### Finding the biaxial strain in the (001) plane for a target density in Ge2Sn2Se3S (Pm)

At which biaxial strain in the (001) plane does the density of Ge2Sn2Se3S (Pm) come to 5.59 g/cm³, within 0.02 g/cm³? This is answered with calculations in the unnamed code, using r2SCAN+rVV10. The only settings that can be computed are -1.5, 0, +1.5 and +3 %.

The search starts at 0 %. The result is 5.45 g/cm³.

The current value is too low. From physics, stretching a crystal usually lowers its density. The search therefore moves to -1.5 %. This run gives 5.58 g/cm³. The result falls inside the tolerance. The search is complete.